Which of 12 arsenic-doped crystals has a change in volume per atom of 0.44 %, within 0.10 %? We calculate the change in volume per atom one candidate at a time with PBE in CP2K. For each candidate, the distance to the site's neighbours is known from earlier calculations and is shown below.

```
candidate  crystal structure                                                             defect  mean distance to neighbours (Å)
ZrSO                  P4/nmm                                         As-doped, cell of 24 atoms                             2.96
SiSn                    P3m1                                         As-doped, cell of 24 atoms                             2.60
Sr3SbN                 Pm-3m                                         As-doped, cell of 35 atoms                             3.67
Si4SnC5                  R3m                                         As-doped, cell of 40 atoms                             2.29
Si3Ge4Sn                Amm2                                         As-doped, cell of 32 atoms                             2.56
Pb3TeS2                P-3m1                                         As-doped, cell of 24 atoms                             3.06
CdTe                    Imm2  As-doped, +1% biaxial strain in the (110) plane, cell of 32 atoms                             2.62
Zr2Ge2PCl               P4mm                                         As-doped, cell of 24 atoms                             2.77
PbS                rock salt                                         As-doped, cell of 32 atoms                             2.98
SiGe3                  P-4m2                                         As-doped, cell of 32 atoms                             2.55
SiGe6Sn5                P31m                                         As-doped, cell of 36 atoms                             2.72
Cd4SeS3                 Amm2                                         As-doped, cell of 32 atoms                             2.63
```

Among arsenic-doped crystals, a larger distance to the site's neighbours has mostly gone with a smaller change in volume per atom in earlier results, and the search uses this as a guide.

First, As-doped Sr3SbN: the result is -0.77 %.

The result falls short of the target. We move to a smaller distance to the site's neighbours and take As-doped PbS (2.98 Å), which yields -0.62 %.

This is too low, so the next candidate has a smaller distance to the site's neighbours: As-doped SiGe6Sn5, with 2.72 Å. It gives 0.43 %.

This is within the tolerance, so this crystal is the one sought.